# Finding the biaxial strain in the (001) plane that gives KNaMgF4 (I4mm) a wanted density

Question: at what biaxial strain in the (001) plane is the density of KNaMgF4 (I4mm) equal to 2.95 g/cm³, within 0.01 g/cm³? Method: PBEsol calculations with VASP. The choice is limited to -3.6, -2.4, -1.2 and 0 %, the only settings at which runs can be made.

At 0 %, the first result is 2.81 g/cm³.

The value is too low. Since stretching a crystal usually lowers its density, the next setting to try is -2.4 %, which gives 2.91 g/cm³.

A straight line through the last two runs reaches the target at about -3.4 %. The nearest available setting is -3.6 %, which gives 2.95 g/cm³.

That is close enough to 2.95 g/cm³, so we stop.